Finding the share of Sb replaced by As that gives BiSbTe2Se (single layer) a chosen lattice parameter a

For BiSbTe2Se (single layer), the question is which share of Sb replaced by As gives a lattice parameter a of 4.20 Å within 0.01 Å. It is answered with PBEsol calculations, run in GPAW. The choice is limited to 0, 33.3, 66.7 and 100 %, since these are the only settings at which runs can be made.

At 33.3 %, the first run yields 4.16 Å.

With the result too low and only one point so far, a second run at 66.7 % is needed. It yields 4.13 Å.

The last step went the wrong way, so the next run is at 0 %, on the other side. It gives 4.20 Å.

This is close enough to the target to fall within the tolerance, and the search finishes with three runs.